## Locating the share of Ge replaced by C that yields a desired transverse speed of sound for SiGe (zinc blende)

For SiGe (zinc blende), we vary the share of Ge replaced by C until the transverse speed of sound matches 4.0 km/s to within 0.1 km/s, calculated with PBEsol in CP2K. No setting other than 0, 25, 75 and 100 % can be sampled.

Starting from 100 %, the calculation gives 7.7 km/s. The first run used a setting at one end of the available range and gave a value above the target, so only settings on one side remain. The next run, at 25 %, gives 4.0 km/s. This lies within the tolerance, and the search ends after two runs.